The task is to find, among 9 crystals of three elements, a crystal whose mean nearest-neighbour distance lies within 0.0400 Å of 1.9992 Å. Candidates are calculated one after the other with SevenNet-l3i5+D3(BJ) in SevenNet.

For every candidate, the mean atomic mass is known in advance. The values are as follows.

```
candidate  structure  mean atomic mass (u)
LiAlSe2       Pna2_1                 47.97
BiTeCl        P6_3mc                124.01
Sn3CO8           R3m                 41.34
ZnGeO3           R3c                 37.20
Si3SnO8         Immm                 27.58
Ga2InAs3      P6_3mc                 79.84
TaCuO3          R-3c                 58.50
ZrHfSe4         Pmmn                 97.60
Al3In2P5         R3m                 46.55
```

Among crystals of three elements, a higher mean atomic mass has mostly gone with a larger mean nearest-neighbour distance in earlier results, and the search uses this as a guide. Sn3CO8 is calculated first. Its mean nearest-neighbour distance is 1.6853 Å. The result is too low. Turning to a higher mean atomic mass, the next candidate is TaCuO3 (58.50 u), which gives 1.9840 Å. The search ends here, as this crystal is the one that was looked for.